### Screening crystals that contain sodium by formation energy

Goal: among 12 crystals that contain sodium, find one whose formation energy is -0.63 eV/atom within 0.08 eV/atom. Method: r2SCAN calculations in VASP 6.6.1, one candidate after another. The following table gives the mean nearest-neighbour distance of the candidates, taken from earlier calculations.

| candidate | structure | mean nearest-neighbour distance (Å) |
|---|---|---|
| NaTaSO2 | P4/mmm | 2.23 |
| Na2Bi2S3O | Imm2 | 2.60 |
| NaTiO3 | P4mm | 1.96 |
| NaV2O5 | Pmmn | 1.82 |
| Na2CrO4 | Cmcm | 1.84 |
| NaTaAs2 | R-3m | 2.71 |
| NaNbO3 | P4mm | 2.03 |
| NaBCl4 | Cmcm | 2.03 |
| Na2CO3 | P6_3/mmc | 1.68 |
| Na3Au | Fm-3m | 3.14 |
| Na6SbPTe8 | Amm2 | 2.84 |
| NaAlPt3 | P6/mmm | 2.60 |

To decide which candidate to try, we use what is known about crystals that contain sodium. Earlier results show that those with a larger mean nearest-neighbour distance mostly have a higher formation energy.

The first candidate is Na2CO3. Its formation energy comes out as -1.88 eV/atom.

The result is below the target. The next choice is a crystal with a larger mean nearest-neighbour distance: NaTaSO2, at 2.23 Å. It gives -2.29 eV/atom.

Against the expected tendency, NaTaSO2 moved the result away from the target. The mean nearest-neighbour distance alone does not determine the outcome. The search goes on. To raise the result, we choose a larger mean nearest-neighbour distance. The candidate Na3Au (3.14 Å) gives -0.18 eV/atom.

From the last two results, a straight line points to a mean nearest-neighbour distance near 2.95 Å. Na6SbPTe8 is nearest among those left, with 2.84 Å, and gives -0.64 eV/atom.

The value is within the tolerance. This crystal is therefore the one sought, and the search ends after four runs.